This page tracks a search: what strain along [001] under uniaxial stress brings the mean nearest-neighbour distance of SrTiO3 (cubic perovskite) to 2.110 Å, to within 0.001 Å? The calculations use rigid-ion Morse in LAMMPS. Only -3, -2, -1 and 0 % are available as settings for the runs.

We begin with 0 %, which gives 2.124 Å. With the value too high, we turn to −2 %, because stretching a crystal usually moves its atoms apart. This run gives 2.110 Å. The result falls within the tolerance, and we stop after two runs.